Effect of thickness of a film with (001) faces on the minimum direct gap of Na2SO4 (Fddd)

The thickness of a film with (001) faces at which Na2SO4 (Fddd) attains a minimum direct gap of 6.36 eV, within 0.01 eV, is sought through calculations with HSE06@PBE in GPAW. Structures had previously been relaxed with PBE. Results are available solely for 6.2, 9.4, 12.5 and 15.6 Å.

The first run, at 9.4 Å, gives 6.41 eV. The result exceeds the target, and a single run fixes no direction, so a trial at 15.6 Å is made, giving 6.50 eV. Reversing direction, the next run at 6.2 Å yields 6.36 eV. This is within the tolerance of the target, and the search ends.